Finding the biaxial strain in the (0001) plane that gives Na3LiS4 (P-3m1) the wanted band gap

My target is a band gap of 1.245 eV for Na3LiS4 (P-3m1), with a tolerance of 0.010 eV. I vary the biaxial strain in the (0001) plane and calculate each setting with LDA in VASP. I can only run calculations at the following settings: -2.4, -1.2, 0, +1.2 and +2.4 %.

I started at 0 %, which gives 1.189 eV. The result lies below the target. To find out which way to go, I added a run at +1.2 %, with a result of 1.243 eV. With that, the target of 1.245 eV is met within the tolerance, after two runs in total.